## Finding a crystal with a chosen minimum optical phonon frequency among crystals that contain indium

Out of 13 crystals that contain indium, the goal is one with a minimum optical phonon frequency of 27.7 cm⁻¹, within 2.0 cm⁻¹. Candidates are calculated one after another with PET-OMat-S in UPET 0.3.1.

Here are the bulk moduli of the candidates, taken from calculations done before:

| candidate | structure | bulk modulus (GPa) |
|---|---|---|
| In5As2N3 | I-4m2 | 79 |
| Y3AlInN5 | R3m | 162 |
| Nb6AlIn | Pm-3 | 142 |
| InBiN2 | R-3m | 152 |
| GaIn6As6P | R3m | 50 |
| Y6ScInN8 | C2/m | 157 |
| In8P3N5 | P3m1 | 84 |
| ScIn5N6 | P-4m2 | 122 |
| AlIn6Sb5As2 | R3m | 41 |
| ScIn2N3 | P3m1 | 126 |
| Mn4In5Ni | P4/mmm | 68 |
| Mn3In2Co6Sb | P-3m1 | 155 |
| YGaIn2O6 | P-6m2 | 141 |

Among crystals that contain indium, a higher bulk modulus has mostly gone together with a higher minimum optical phonon frequency in earlier results, and we can use that to pick candidates.

The calculation for AlIn6Sb5As2, the first candidate, gives 19.4 cm⁻¹. That is too low, so the next candidate should have a higher bulk modulus: GaIn6As6P, with 50 GPa. It gives 25.8 cm⁻¹. The answer is GaIn6As6P, with 25.8 cm⁻¹, found after two runs.